# Finding the strain along [010] under uniaxial stress that gives WMoSe4 (C2/m) a chosen mean nearest-neighbour distance

The aim is to find the strain along [010] under uniaxial stress giving WMoSe4 (C2/m) a mean nearest-neighbour distance of 2.5215 Å, accurate to 0.0006 Å. Each run is a GFN1-xTB calculation in tblite. Any answer must be taken from the settings that can actually be run, which are -4.5, -3, -1.5 and 0 %.

The search begins with a run at 0 %, giving 2.5345 Å. As stretching a crystal usually moves its atoms apart, and the result so far is too high, −1.5 % is tried next. It yields 2.5302 Å. A straight line through the last two runs reaches the target at about −4.5 %. The nearest available setting is −4.5 %, which gives 2.5215 Å. That is within the tolerance, and the search is complete.